For W2Se3S (P2/m), the biaxial strain in the (001) plane was varied to bring the minimum direct gap to 1.253 eV, within 0.009 eV. Each run was a PBE calculation in GPAW. The crystal structures used here had been relaxed beforehand with PBE+D3(BJ). Because runs were possible at -1, 0, +1 and +2 % only, the search was restricted to this set of settings.

I started at 0 %, which gave 1.139 eV. The value was below the target. Since one run could not show the direction, a second run was made at +1 %, which gave 1.203 eV. The last two runs, joined by a straight line, pointed to about +1.8 %. Since the nearest available setting was +2 %, the run was made there. It gave 1.258 eV. This result was close enough to the target of 1.253 eV, and the search was stopped after three runs.